This search covers 14 crystals that contain cobalt. The target is a density of states near the Fermi level of 0.66 states/eV per atom, within 0.05 states/eV per atom, and each candidate gets its own revPBE run in GPAW. Each candidate's mean atomic mass is given here:

| candidate | mean atomic mass (u) |
|---|---|
| Co2NiSi6 (I4/mmm) | 38.34 |
| CoSi (CsCl type) | 43.51 |
| AlCo (WC type) | 42.96 |
| CoSe (NiAs type) | 68.95 |
| CoSi (rock salt) | 43.51 |
| HfCo2Si2 (I4/mmm) | 70.51 |
| Co2PtSi6 (I4/mmm) | 53.50 |
| FeCo (CsCl type) | 57.39 |
| CdFeCo2 (Heusler) | 71.53 |
| CoAuSe2 (R3m) | 103.46 |
| CoPt2Si6 (I4/mmm) | 68.62 |
| CoNi2Sn (F-43m) | 73.76 |
| Al2Co (CdI2 type) | 37.63 |
| TiNbCo4 (F-43m) | 62.75 |

In crystals that contain cobalt, a higher density of states near the Fermi level mostly goes with a higher mean atomic mass, according to earlier results. This guides the search.

For Al2Co, the first candidate, the density of states near the Fermi level is 0.59 states/eV per atom. That falls short. A higher mean atomic mass should help, so we take AlCo with 42.96 u. It yields 0.64 states/eV per atom. This crystal is the one we were looking for.